Among 12 crystals that contain indium, we look for one whose formation energy comes to −0.8969 eV/atom, with a tolerance of 0.0400 eV/atom. We compute the formation energy candidate by candidate, using PBE in VASP. Earlier calculations give the mean nearest-neighbour distance of each candidate, as listed below.

| candidate | structure | mean nearest-neighbour distance (Å) |
|---|---|---|
| In3Au7 | C2 | 2.90 |
| YSc2Al2InN6 | C2 | 2.14 |
| GaIn4CuS8 | F-43m | 2.43 |
| Y2Sc4AlGa3In2N12 | C2 | 2.16 |
| BaHfInSi2 | Cmmm | 2.78 |
| In2AsP | Pca2_1 | 2.60 |
| InPd2BiSb2 | R3m | 2.82 |
| AlInSbAs | Pmn2_1 | 2.60 |
| MgIn2O4 | I4/mmm | 1.98 |
| InCu2Ag | P3m1 | 2.66 |
| GaInAs2 | Pmc2_1 | 2.54 |
| Al3InNi2Cu2 | I4mm | 2.54 |

Earlier results for crystals that contain indium show that those with a larger mean nearest-neighbour distance mostly have a higher formation energy. I use this to guide the choice.

1. We start with GaInAs2, whose formation energy comes out at −0.2705 eV/atom.
2. With the result above the target, we turn to a smaller mean nearest-neighbour distance. The candidate YSc2Al2InN6 has a mean nearest-neighbour distance of 2.14 Å and gives −1.1197 eV/atom.
3. The last two results suggest, by a straight line, a mean nearest-neighbour distance of about 2.24 Å for the target. Among the candidates left, Y2Sc4AlGa3In2N12 (2.16 Å) is nearest, and its result is −0.8776 eV/atom.

This matches −0.8969 eV/atom within the tolerance, so the search ends here after three runs.